## Setting the volume per atom of V3Ni2 (I4/mmm) through the strain along [001] under uniaxial stress

At what strain along [001] under uniaxial stress does the volume per atom of V3Ni2 (I4/mmm) come to 11.90 Å³, within 0.01 Å³? The runs below, done with HSE06 in the unnamed plane-wave code, answer this. Keep in mind that we can run it at -1, 0, +1 and +2 %, and at no other setting.

The first run was at 0 %, with a result of 11.80 Å³. Up to now the value is too low. It is known that stretching a crystal usually gives it more volume. Following that, the search moves on to +2 %, where the result is 11.91 Å³. That meets the target within the tolerance, so there was no need to go further. In all, the search used two runs. Between the runs, an interpolation puts exactly 11.90 Å³ at about +1.82 %.